Which biaxial strain in the (110) plane gives TiN (rock salt) a mean nearest-neighbour distance of 2.121 Å, within 0.001 Å? Runs with PET-MAD-S 1.6 in UPET 0.3.1 are used to find it. Runs are available only at -1, 0, +1 and +2 %.

Run one is at +1 % and gives 2.125 Å. The last result was too high. The next setting was chosen on the side indicated by a known effect. That effect is that stretching a crystal usually moves its atoms apart. With -1 %, the value is 2.100 Å. The results at -1 % and +1 % bracket the target. So 0 %, which lies between them, is next. It gives 2.121 Å. This value lies close enough to the target of 2.121 Å. The search is complete.